GaBN2 (P3m1): adjusting the thickness of a film with (11-20) faces to match a given band gap

We want the thickness of a film with (11-20) faces that brings the band gap of GaBN2 (P3m1) to 2.07 eV, with a tolerance of 0.02 eV. To find it, we run calculations with PBEsol in VASP 6.6.1 at several settings. Keep in mind that results can be obtained for 4.3, 5.7, 7.2 and 8.6 Å only, so those are the settings we can check.

Our first try is at 4.3 Å, and it comes out at 1.47 eV. We began at one end of the range and got a value below the target. The search can only continue in one direction now. Trying 7.2 Å gives 2.08 eV. We are within the tolerance now, and the search stops.